Goal: the biaxial strain in the (0001) plane at which ZrHf4Se10 (P-3m1) has a density of 7.20 g/cm³, within 0.01 g/cm³. Calculations with r2SCAN+D3(BJ) in VASP 6.6.1. Only -2.4, -1.6, -0.8 and 0 % are available as settings.

The first setting, 0 %, gives 7.02 g/cm³.

Stretching a crystal usually lowers its density. With the value too low, this points to -1.6 %, which gives 7.20 g/cm³.

The target of 7.20 g/cm³ is met within tolerance, so the search stops here.